The strain along [001] under uniaxial stress is varied until the density of YScAlInN4 (Cm) equals 5.63 g/cm³ to within 0.01 g/cm³. Each run is a calculation with r2SCAN in VASP. Calculations are available only at the following settings: -2.4, -1.2, 0, +1.2 and +2.4 %.

The search begins at 0 %, where the result is 5.70 g/cm³. At this stage the result is too high. It is known that stretching a crystal usually lowers its density. The search therefore moves to +2.4 %, where the calculated value is 5.62 g/cm³. This result is within the tolerance, and the search ends after two runs. Interpolation between the calculated points places the exact value of 5.63 g/cm³ at approximately +2.10 %.